Selecting among crystals that contain scandium by mean nearest-neighbour distance

Among 13 crystals that contain scandium, we look for one with a mean nearest-neighbour distance of 2.81 Å, to within 0.04 Å. Candidates are calculated one after another with SCAN in VASP. Each candidate comes with its mean atomic mass, which is already known:

```
candidate              mean atomic mass (u)
ScAlN2 (R-3m)                         24.99
ScGaN2 (P3m1)                         35.67
ScTe (P6_3/mmc)                       86.28
ScNi (CsCl type)                      51.82
ScAu (CsCl type)                     120.96
ScAuSn (half-Heusler)                120.21
La2YScO6 (P3m1)                       50.77
ScAl2InO6 (Cm)                        30.97
ScBN2 (R3m)                           20.95
Sc6FeSb2 (P-62m)                      63.23
Sc3InN4 (Cmmm)                        38.21
ScAuGe (half-Heusler)                104.85
La2ScAlO6 (R-3)                       44.58
```

Earlier results hold a useful trend for crystals that contain scandium. Their mean nearest-neighbour distances mostly rise with their mean atomic masses, so a higher mean atomic mass points to a larger mean nearest-neighbour distance, and this guides the choice.

1. First comes ScBN2, whose mean nearest-neighbour distance is 1.70 Å.
2. Too low, so we move to a higher mean atomic mass. For ScAuSn, with 120.21 u, the result is 2.78 Å.

This is the crystal sought. It was found after two runs.